We search for the pressure that brings the mean nearest-neighbour distance of Al2AsP (Cm) to 2.3688 Å. The tolerance is 0.0030 Å. All runs use GFN1-xTB in tblite. The runs are limited to 0, 1.5, 3 and 6 GPa.

A run at 0 GPa comes first. It gives 2.3855 Å. So far the result is too high. Since pressure usually brings the atoms closer together, the next run uses 3 GPa. The result is 2.3549 Å. Drawing a straight line through the last two results gives about 1.6 GPa. The nearest setting we can use is 1.5 GPa. There the value is 2.3694 Å. The result lies within the tolerance. No further runs are needed.

The table below lists all runs in the order they were made.

| pressure (GPa) | mean nearest-neighbour distance (Å) |
|---|---|
| 0 | 2.3855 |
| 3 | 2.3549 |
| 1.5 | 2.3694 |